This search seeks the biaxial strain in the (110) plane at which the band gap of GeO2 (Fd-3m) equals 4.43 eV within 0.02 eV, computed with HSE06@PBE in GPAW. Structures were relaxed beforehand with PBEsol. Calculations are available only at -2, -1, 0, +1 and +2 %.

A first calculation at −2 % yields 4.52 eV.

The first run, at an extreme setting, gave a value too high, so only settings on one side remain. 0 % is next and gives 4.37 eV.

A straight line through the last two runs reaches the target at about −0.8 %. The nearest available setting, −1 %, gives 4.47 eV.

The search ends without a match. The target of 4.43 eV falls between the results for −1 % and 0 %, adjacent settings, yet neither is within tolerance. The nearest is −1 % (4.47 eV). Interpolating linearly, the target would be reached at about −0.6 %.